Among 11 crystals of space group Pnma, we looked for one with a maximum atomic spin moment of 2.82 μB, within 0.20 μB. The maximum atomic spin moment was calculated with PBE+U in VASP, candidate by candidate.

The table shows the volume per atom of the candidates, as found in earlier calculations.

\begin{tabular}{lr}
\hline
candidate & volume per atom (Å³) \\
\hline
EuZn3Cu2 & 18.19 \\
EuGaRh & 21.14 \\
LiNiCuO2 & 10.49 \\
EuSc2Se4 & 24.90 \\
RbNa2MnO3 & 16.03 \\
EuPdSn & 24.72 \\
SrGaFeO4 & 11.60 \\
CrAsO4F & 13.31 \\
FeRhO3 & 10.29 \\
GdAu2Sn4 & 25.17 \\
SrCoGeO4 & 14.52 \\
\hline
\end{tabular}

For crystals of space group Pnma, earlier data linked volume per atom and maximum atomic spin moment. A larger volume per atom mostly came with a larger maximum atomic spin moment. That guided which candidate we tried.

First came GdAu2Sn4. Its maximum atomic spin moment was 6.97 μB. Too high. The next candidate needed a smaller volume per atom. CrAsO4F had 13.31 Å³ and gave 2.18 μB. We drew a straight line through the last two results. It reached the target at a volume per atom of about 14.89 Å³. The closest remaining candidate was SrCoGeO4 (14.52 Å³). It gave 2.73 μB. This crystal met the target of 2.82 μB. The search ended.